To see at which biaxial strain in the (0001) plane NbSe2 (CdI2 type) attains a Fermi velocity of 5.33 ×10⁵ m/s, within 0.02 ×10⁵ m/s, we run a sequence of calculations with LDA in Elk. The crystal structures were relaxed beforehand with PBE+D3(BJ). It is worth stating the constraint explicitly: the only settings available for runs are -3, -2, -1 and 0 %.

The first calculation is done at 0 %. It gives 5.10 ×10⁵ m/s. The first run used a setting at one end of the available range, and its value came out too low. Only settings on one side remain, so the next run uses -2 %. It gives 5.47 ×10⁵ m/s. If we draw a straight line through the last two points, it meets the target near -1.2 %. We take -1 %, the closest setting we have, and obtain 5.33 ×10⁵ m/s. The result is close enough to the target of 5.33 ×10⁵ m/s, and no further runs are needed.